You wanted to know what strain along [1-100] under uniaxial stress brings the density of W2MoN3 (P-6m2) to 14.049 g/cm³, give or take 0.010 g/cm³. I ran PBEsol calculations in VASP to find out. The calculations can only be run at -3, -2, -1 and 0 %.

The first run, at 0 %, gave 13.909 g/cm³. Because stretching a crystal usually lowers its density, a value that is too low tells you which side of the range to search. I therefore went to −2 % and got 14.053 g/cm³. That falls within the tolerance, so no further runs were needed. Interpolating between the runs, exactly 14.049 g/cm³ would be reached at about −1.94 %.